We look for the pressure that brings the mean nearest-neighbour distance of AlCo (CsCl type) to 2.41 Å (tolerance 0.01 Å), using PET-OMat-S in UPET 0.3.1. Runs are possible only at 0, 5, 10 and 15 GPa.

Starting at 0 GPa, the calculation returns 2.47 Å. The current result is too high. It is known that pressure usually brings the atoms closer together. This points to 10 GPa, which gives 2.43 Å. The linear estimate from the last two runs is about 15.0 GPa. We run at 15 GPa, the closest available setting, and get 2.41 Å. This meets the target of 2.41 Å within the tolerance, and the search stops.